Sought is a crystal among 10 crystals of the NiAs type whose density of states near the Fermi level is 0.584 states/eV per atom (within 0.008 states/eV per atom). Candidates are calculated one after the other with r2SCAN+rVV10, using VASP 6.6.1. Prior to these calculations, the structures were relaxed with PBEsol.

The candidates are listed with their known mean atomic mass.

```
candidate,mean atomic mass (u)
NiAs,66.8
NiTe,93.1
MoAs,85.4
MnS,43.5
PdTe,117.0
MoP,63.5
NiBi,133.8
CoSb,90.3
NiSb,90.2
CoTe,93.3
```

For crystals of the NiAs type, earlier results indicate that the density of states near the Fermi level is mostly higher when the mean atomic mass is higher. This trend was applied when selecting candidates.

The search is started with CoTe. Its density of states near the Fermi level is found to be 0.661 states/eV per atom.

Since the value is too high, a lower mean atomic mass is looked for. MoAs (85.4 u) is chosen and gives 0.458 states/eV per atom.

Fitting a straight line to the last two results gives a mean atomic mass of about 90.3 u. So CoSb is next, at 90.3 u. Its result is 0.587 states/eV per atom.

Since the result lies within the tolerance of the target, the search among the crystals is ended here, after three runs.